# Tuning the density of Nb6As5P (C2) by biaxial strain in the (001) plane

This search looks for the biaxial strain in the (001) plane that gives Nb6As5P (C2) a density of 7.490 g/cm³, with a tolerance of 0.020 g/cm³. All runs use PBE in GPAW. The available settings are limited to 0, +1, +2 and +3 %.

The first run, at 0 %, gives 7.662 g/cm³. It is known that stretching a crystal usually lowers its density. The value so far being too high, +1 % was chosen next and gave 7.542 g/cm³. Since the target was not yet reached, the search goes further to +3 %, which gives 7.308 g/cm³. A setting between +1 % and +3 %, +2 %, is tried next because the target lies there. It gives 7.424 g/cm³. Between the adjacent settings +1 % and +2 %, the result passes the target of 7.490 g/cm³. Both values miss the tolerance. The best available is +1 %, giving 7.542 g/cm³. Interpolating linearly, the target would be reached at about +1.4 %.